Crystals that contain lanthanum: search for a prescribed minimum direct gap

From a set of 16 crystals that contain lanthanum, a crystal with a minimum direct gap of 1.3 eV is sought, with a tolerance of 0.1 eV. The minimum direct gap is computed for one candidate at a time using PBEsol in VASP. The volume per atom of each candidate is known from earlier calculations and is listed below.

```json
[
  {"candidate": "LaAgSeO", "structure": "I4_1md", "volume per atom (Å³)": 19.5},
  {"candidate": "LaNbS4", "structure": "C2/c", "volume per atom (Å³)": 22.6},
  {"candidate": "LaCu3S3", "structure": "R-3", "volume per atom (Å³)": 18.1},
  {"candidate": "La5YO9", "structure": "Cm", "volume per atom (Å³)": 15.5},
  {"candidate": "LaLuSc2O6", "structure": "P4/mmm", "volume per atom (Å³)": 12.7},
  {"candidate": "LaYH2O4", "structure": "Pm", "volume per atom (Å³)": 11.9},
  {"candidate": "Ba2LaAg5Te6", "structure": "C2/m", "volume per atom (Å³)": 29.6},
  {"candidate": "LaScSe3", "structure": "P3m1", "volume per atom (Å³)": 25.5},
  {"candidate": "LiLaMo2O8", "structure": "I-4", "volume per atom (Å³)": 13.1},
  {"candidate": "K2La2SiC3O12", "structure": "Pm", "volume per atom (Å³)": 13.9},
  {"candidate": "LaTa2TlO7", "structure": "P4/mmm", "volume per atom (Å³)": 15.1},
  {"candidate": "La2ZnSnO6", "structure": "P4/mmm", "volume per atom (Å³)": 12.9},
  {"candidate": "LaTaSn2O6", "structure": "C2/m", "volume per atom (Å³)": 15.3},
  {"candidate": "LaScO3", "structure": "P6_3/mmc", "volume per atom (Å³)": 14.8},
  {"candidate": "LaMg2TaO6", "structure": "C2/m", "volume per atom (Å³)": 13.4},
  {"candidate": "SrLa2TiO6", "structure": "R32", "volume per atom (Å³)": 16.9}
]
```

The selection of candidates is guided by earlier results for crystals that contain lanthanum, in which a larger volume per atom mostly goes with a smaller minimum direct gap.

For LaMg2TaO6, the first crystal considered, the calculation gives 3.2 eV. Since the result exceeds the target, the next candidate should have a larger volume per atom. LaNbS4, at 22.6 Å³, is selected and yields 0.4 eV. From the last two results, a linear estimate indicates a volume per atom of approximately 19.6 Å³. The next candidate is therefore LaAgSeO (19.5 Å³), with the result 1.1 eV. The straight line through the two latest results reaches the target at a volume per atom near 18.6 Å³. LaCu3S3, whose volume per atom of 18.1 Å³ is the closest among those left, gives 1.4 eV. The value agrees with the target of 1.3 eV within the tolerance, so this crystal is the one being looked for.